Here's the question. We have 16 crystals that contain chlorine. Which one has a band gap of 1.4 eV, within 0.1 eV? We calculate the band gap with PBE+D2 in Quantum ESPRESSO, one candidate at a time. Before these runs, the structures had already been relaxed, using PBE+D3(BJ). First, the mean atomic mass. We already have it for all of them:

```
candidate	structure	mean atomic mass (u)
GaCl	R-3m	52.6
CdCl2	R-3m	61.1
MoCl	R-3m	65.7
Ti2I2BrCl3	Pm	67.0
ZrNCl	Pmmn	46.9
CdCl2	P-4m2	61.1
AlCuBr2Cl2	Cm	53.5
SiAsCl	Ima2	46.2
ZrCl	R-3m	63.3
InCuCl2F2	P4mm	47.9
ScVAs2Cl2	Pm	52.8
Ti2I3Cl3	Pm	72.8
TiCl4	P2/c	37.9
NbSbCl	R3m	83.4
VCl2	C2/m	40.6
NiBrCl	R3m	58.0
```

For crystals that contain chlorine, a higher mean atomic mass mostly goes with a smaller band gap. That is what earlier results show. So it guides our choice.

First candidate: TiCl4. Result: 2.4 eV. Above target. Next is InCuCl2F2, whose mean atomic mass is higher, at 47.9 u. We get 0.0 eV. A linear estimate from the last two results says: mean atomic mass near 42.1 u. The nearest candidate left is VCl2, with 40.6 u. Result: 1.4 eV. That is within the tolerance of the target. So we have found it, after three runs.